Target: a Fermi velocity of 4.35 ×10⁵ m/s ± 0.02 ×10⁵ m/s for NiB (Cmcm). Parameter varied: biaxial strain in the (100) plane. Method: PBEsol, the unnamed code. Calculations can be carried out at the following settings only: -2.4, -1.6, -0.8 and 0 %.

First setting: 0 %. Result: 4.54 ×10⁵ m/s. The first run used an end setting of the range and its result was too high, so only settings on one side remain. The next is -0.8 %, which gives 4.46 ×10⁵ m/s. Drawing a straight line through the two latest results puts the target near -1.90 %, so the next run is at -1.6 %. It gives 4.41 ×10⁵ m/s. The last two runs, joined by a straight line, place the target at about -2.56 %. At -2.4 %, the nearest setting available, the result is 4.32 ×10⁵ m/s. At this point the search stops without success. The results for the adjacent settings -2.4 % and -1.6 % lie on either side of the target of 4.35 ×10⁵ m/s, but neither is within the tolerance. Setting -2.4 % is the closer, with 4.32 ×10⁵ m/s. Drawing a straight line between the two results gives about -2.13 % for the target.